Selection of a crystal by formation energy from crystals of space group I-42m

The aim was to find which of 13 crystals of space group I-42m had a formation energy of -2.125 eV/atom, within 0.100 eV/atom. The formation energy was calculated for one candidate at a time with MACE-MPA-0 in MACE. Each candidate's volume per atom, as obtained in earlier calculations, is given in the following table.

```json
[
  {"candidate": "Mn2GaAgTe4", "volume per atom (Å³)": 32.162},
  {"candidate": "MnAu2GeS4", "volume per atom (Å³)": 21.623},
  {"candidate": "Zr3TiSe8", "volume per atom (Å³)": 24.164},
  {"candidate": "Zr3SnO8", "volume per atom (Å³)": 11.827},
  {"candidate": "Zr3TiO8", "volume per atom (Å³)": 11.548},
  {"candidate": "LaYGa2O6", "volume per atom (Å³)": 11.725},
  {"candidate": "TiMnCu2S4", "volume per atom (Å³)": 19.578},
  {"candidate": "KYSn2O6", "volume per atom (Å³)": 13.249},
  {"candidate": "MnFeCo6Ni6Pt2", "volume per atom (Å³)": 11.774},
  {"candidate": "GaAgHg2Te4", "volume per atom (Å³)": 34.572},
  {"candidate": "LiMn2InTe4", "volume per atom (Å³)": 33.145},
  {"candidate": "KPb2BiO6", "volume per atom (Å³)": 15.295},
  {"candidate": "Zr3TiS8", "volume per atom (Å³)": 20.751}
]
```

The search drew on earlier results for crystals of space group I-42m, in which a larger volume per atom mostly coincided with a higher formation energy.

First, LaYGa2O6 was calculated. Its formation energy came out as -2.790 eV/atom.

The result lay below the target. The next candidate, KPb2BiO6, had a larger volume per atom (15.295 Å³) and gave -1.142 eV/atom.

A linear estimate from the last two results placed the target near a volume per atom of 13.166 Å³. The closest candidate left was KYSn2O6, at 13.249 Å³, which gave -2.187 eV/atom.

The match was found here, after three runs.